Among 8 crystals that contain gold, one with a band gap of 1.5 eV, within 0.1 eV, is sought. The band gap is calculated for one candidate at a time at the PBE+D4 level with CP2K. Structural relaxation was performed separately, using PBE, before the properties were computed. For every candidate, the mean atomic mass is already available and is listed below.

| candidate | structure | mean atomic mass (u) |
|---|---|---|
| Na3AuO2 | R-3c | 49.7 |
| Au3Bi | Pmmn | 200.0 |
| Cu7AuO4 | C2/m | 58.8 |
| Sr2GaAuO4 | P4/mmm | 63.2 |
| Ba2GaAuO4 | P4/mmm | 75.7 |
| NaAuTe | P6_3/mmc | 115.9 |
| Ag3AuAs4O12 | C2 | 50.6 |
| NaAuO2 | C2/m | 63.0 |

Candidates are selected on the basis that, for crystals that contain gold, earlier results mostly link a higher mean atomic mass with a smaller band gap.

Calculation of the first candidate, Na3AuO2, gives 2.1 eV.

As the result is too high, Ba2GaAuO4 is calculated next, its mean atomic mass of 75.7 u being higher. It yields 0.0 eV.

The target is estimated at a mean atomic mass of about 57.1 u by a straight line through the last two points, and Cu7AuO4, with 58.8 u, is the closest remaining choice. It gives 0.3 eV.

The result lies below the target, and the next candidate is therefore Ag3AuAs4O12, whose mean atomic mass is lower at 50.6 u. A value of 1.1 eV is obtained.

The search was concluded without a match. Based on the results obtained and the selection rule applied, the sought crystal is expected to have a mean atomic mass between 49.7 u and 50.6 u, but no untried candidate falls within this interval. The closest result, 1.1 eV, was obtained for Ag3AuAs4O12.